At which biaxial strain in the (100) plane does the volume per atom of Zn2CdTe3 (C222_1) come to 31.816 Å³, within 0.030 Å³? Calculations with PBE, run in VASP, are used to find out. Runs can be carried out at 0, +0.75, +1.5 and +2.25 %, and nowhere in between.

The first run, at 0 %, gives 31.611 Å³. At this stage the result is too low. It is known that stretching a crystal usually gives it more volume, so the search moved to +0.75 %, which gave 31.813 Å³. As this is within the tolerance around the target, the search ends.